Task: find the pressure at which the density of Al2GaAs2P (P3m1) reaches 3.90 g/cm³, within 0.01 g/cm³. Each run calculates the density with SevenNet-0+D3(BJ) in SevenNet 0.13.0. Calculations can be run at 0, 0.5, 1 and 2 GPa and at no other settings.

Starting at 0 GPa, the result is 3.85 g/cm³. It is known that pressure raises the density. As the value so far is too low, 1 GPa is chosen next and yields 3.90 g/cm³. The result lies within the tolerance of the target, and the search stops after two runs.